Using PET-OMat-S+D3(BJ) in UPET, we look for the biaxial strain in the (0001) plane that brings the maximum zone-centre phonon frequency without LO shift of Mo2Se3S (P3m1) to 434 cm⁻¹, with a tolerance of 1 cm⁻¹. The available settings are limited to -3, -1.5, 0, +1.5 and +3 %.

The first calculation is done at 0 %. It comes out at 436 cm⁻¹.

That is too high, and a single run doesn't tell us which way to go, so a second run is made at +1.5 %. It gives 430 cm⁻¹. The target of 434 cm⁻¹ sits between the results for 0 % and +1.5 %, two neighbouring settings, but neither comes within the tolerance. The search therefore ends with no setting found. The closer result belongs to 0 % at 436 cm⁻¹, and a straight line between the two gives about +0.5 % as the point where the target would be met.